Searching crystals of space group P-3m1 for a target density

Search over 12 crystals of space group P-3m1. Target density: 10.71 g/cm³ within 0.30 g/cm³. Each candidate is a separate LDA calculation in GPAW.

The table lists the mean atomic mass of all candidates, known beforehand.

```
candidate   mean atomic mass (u)
ZnPtSb2                    126.0
Ta3SiB2                     98.8
Hf2CN4                      60.7
La2O3                       65.2
MgH2O2                      11.7
Li2MnO2                     20.2
NaCu2Au2P4                  74.2
Ga2Ge2S5                    49.4
Si3H                        21.3
Ta2Nb4C3                    85.5
NiMo2                       83.5
Y2CN2O2                     35.7
```

Among crystals of space group P-3m1, a higher mean atomic mass mostly goes with a higher density. This is known from earlier results. The search uses it to pick candidates.

The search starts with Y2CN2O2, which gives 4.49 g/cm³. The result is below the target. Ta2Nb4C3 has a higher mean atomic mass (85.5 u) and is tried next. It gives 10.56 g/cm³. This crystal fits. The search is complete after two runs.